For Si2N2O (Cmc2_1), we look for the biaxial strain in the (010) plane that gives a volume per atom of 12.187 Å³, to within 0.030 Å³. Each run is a PBEsol calculation in Quantum ESPRESSO. Only the settings 0, +1.2, +2.4 and +3.6 % are open to calculation, and no values in between can be tried.

We begin at 0 % and obtain 11.989 Å³. So far the value is too low. Physics gives a clear hint here: stretching a crystal usually gives it more volume. Following that hint, we move to +2.4 % and obtain 12.422 Å³.

Drawing a straight line through the last two results, we expect the target at roughly +1.1 %. We run at +1.2 %, the closest available setting, and obtain 12.208 Å³. This meets the tolerance, and no further runs are needed.